The question is which of 13 crystals of space group C2/m has a maximum zone-centre phonon frequency without LO shift of 242 cm⁻¹, to within 20 cm⁻¹. Candidates are calculated one after the other with PET-OMat-S in UPET.

Earlier calculations give the mean nearest-neighbour distance of each candidate. The values are listed below.

| candidate | mean nearest-neighbour distance (Å) |
|---|---|
| ZrMo3N4 | 2.098 |
| YSc3In2N6 | 2.287 |
| CaScGa8 | 2.627 |
| Mg3ZnO4 | 2.129 |
| Ge6Se5S | 2.777 |
| Ge3Te2Se | 2.900 |
| Pb7Te2S5 | 3.014 |
| Pb4TeSeS2 | 3.056 |
| MnFeB8 | 1.774 |
| Ru3OsAs8 | 2.468 |
| Sc2AlIn2N5 | 2.191 |
| ZrTi2MoC4 | 2.179 |
| FeNi6 | 2.477 |

In crystals of space group C2/m, the maximum zone-centre phonon frequency without LO shift and the mean nearest-neighbour distance have mostly varied in opposite directions in earlier results. The search relies on this tendency when choosing candidates.

For the first candidate, YSc3In2N6, the maximum zone-centre phonon frequency without LO shift is 583 cm⁻¹. Too high a value calls for a larger mean nearest-neighbour distance. The candidate Ge3Te2Se, with 2.900 Å, is calculated next and gives 158 cm⁻¹. A linear estimate based on the two most recent results suggests a mean nearest-neighbour distance of about 2.779 Å. The nearest remaining crystal is Ge6Se5S, whose mean nearest-neighbour distance is 2.777 Å. It gives 173 cm⁻¹. Since the result is too low, a candidate with a smaller mean nearest-neighbour distance is chosen. CaScGa8 has a mean nearest-neighbour distance of 2.627 Å and gives 244 cm⁻¹. This is the crystal that was looked for. No further candidate needs to be examined.